The aim is a maximum zone-centre phonon frequency without LO shift of 369.28 cm⁻¹ (within 20.00 cm⁻¹) among 17 crystals that contain lithium. PBE calculations in the unnamed plane-wave code treat one candidate at a time. The table below lists the bulk modulus of each candidate, known from earlier calculations.

\begin{tabular}{lr}
\hline
candidate & bulk modulus (GPa) \\
\hline
LiY6Al (P-6m2) & 39.8 \\
LiNi3C (Pm-3m) & 164.0 \\
LiZnCu2 (P4/mmm) & 83.1 \\
LiLaTi2O6 (P4/mmm) & 179.6 \\
Na3LiI4 (R-3m) & 16.2 \\
LiGaTe2 (R3m) & 24.4 \\
LiInTeO (Pmm2) & 34.8 \\
Na4LiF5 (I4/mmm) & 46.8 \\
Li3In (Cu3Au type) & 23.2 \\
LiSbS3 (R3c) & 44.0 \\
LiZrNbAg (Pmm2) & 87.0 \\
LiAuTe (Fddd) & 23.0 \\
Li6WGeS8 (P-42m) & 9.5 \\
Li2MnCoP2 (P-4m2) & 77.8 \\
LiZrNbCu (Pmm2) & 94.3 \\
Li2NbVO6 (R-3) & 142.9 \\
LiGe2BiO6 (P4/mmm) & 172.3 \\
\hline
\end{tabular}

The choice of candidates relies on a trend from earlier results for crystals that contain lithium: a higher bulk modulus mostly goes with a higher maximum zone-centre phonon frequency without LO shift. The first candidate, LiInTeO, gives a maximum zone-centre phonon frequency without LO shift of 397.55 cm⁻¹. Since the value is too high, LiGaTe2 is tried next, having a lower bulk modulus of 24.4 GPa. It yields 359.06 cm⁻¹. Matching the target of 369.28 cm⁻¹, this crystal is the one sought, found after two runs.